Selecting among crystals that contain nickel by density of states near the Fermi level

Which of 9 crystals that contain nickel has a density of states near the Fermi level of 0.32 states/eV per atom, within 0.03 states/eV per atom? The density of states near the Fermi level is calculated with r2SCAN in VASP 6.6.1, one candidate at a time. The geometries are those obtained by relaxing each crystal with PBE.

The following table gives the known mean atomic mass for every candidate.

| candidate | mean atomic mass (u) |
|---|---|
| CoNiRuSi6 (P3m1) | 43.0 |
| Co2NiIr (Pmmm) | 92.2 |
| Ni4Pt3 (C2/m) | 117.1 |
| MnFeNi4Pt2 (P-4m2) | 92.0 |
| Fe2Ni (I4/mmm) | 56.8 |
| Fe3Ni3Pt (R3m) | 77.0 |
| LaNiC2 (Amm2) | 55.4 |
| TaNi2 (I4/mmm) | 99.4 |
| Ni3PdSi3Ge (Pm) | 54.9 |

For crystals that contain nickel, earlier results link mean atomic mass and density of states near the Fermi level: where the mean atomic mass is higher, the density of states near the Fermi level is mostly higher. This trend guides the choice.

We start with Co2NiIr and obtain 1.01 states/eV per atom. Above the target: the next choice is CoNiRuSi6, with a lower mean atomic mass of 43.0 u, giving 0.33 states/eV per atom. That meets the tolerance. The search ends here after two runs.